Finding the strain along [100] under uniaxial stress that gives Ti2TaNbAl12 (Pmmm) its target transverse strain

This part of the work searches over strain along [100] under uniaxial stress for Ti2TaNbAl12 (Pmmm) until its transverse strain matches −0.386 % to within 0.090 %, using SevenNet-l3i5 calculations in SevenNet 0.13.0. For now, the set of settings we can run is limited to -2, -1, +1 and +2 %.

At −2 %, the starting point, the result is 0.923 %.

Our current value is too high, and a crystal that is stretched in one direction usually shrinks across it. That tells us which side to search, so the next setting was +1 %, giving −0.439 %. We are now within the tolerance of the target, so no further runs are needed. In total the search took two runs.